Using AM05 in Quantum ESPRESSO, we calculate the volume per atom of 10 crystals of space group Cmmm one by one until a value of 22.5 Å³, within 0.5 Å³, is found.

For each candidate, the mean atomic mass is available in advance, as listed below.

```
candidate,mean atomic mass (u)
HfSnO4,60
HfSnS4,71
HfSiO4,45
HfTiO4,48
ZrHfO4,56
ZrSnO4,46
GeSnO4,43
TiSnO4,38
Ta2O5,63
ZrSnS4,56
```

Earlier results for crystals of space group Cmmm link a higher mean atomic mass to a larger volume per atom in most cases, and the candidates are chosen accordingly. As the first candidate, HfTiO4 has a volume per atom of 11.5 Å³. To raise the result, we select HfSnS4, with a higher mean atomic mass of 71 u. Its value is 22.7 Å³. This crystal meets the target, and no further candidates are examined.